At which biaxial strain in the (100) plane does the mean nearest-neighbour distance of SiGeN2O (P2_1) reach 1.6983 Å, within 0.0008 Å? We answer this with SevenNet-0 calculations in SevenNet. The choice is restricted to the settings -3, -1.5, 0, +1.5 and +3 %, since runs are possible at these values only.

The first run, at +1.5 %, gives 1.7106 Å. So far the value is too high. Since stretching a crystal usually moves its atoms apart, the next run moves to the side that this points to, with 0 %, and gives 1.7059 Å. A straight line through the last two runs reaches the target at about -2.4 %. The nearest available setting is -3 %, which gives 1.6985 Å. That is within the tolerance, so the search stops here.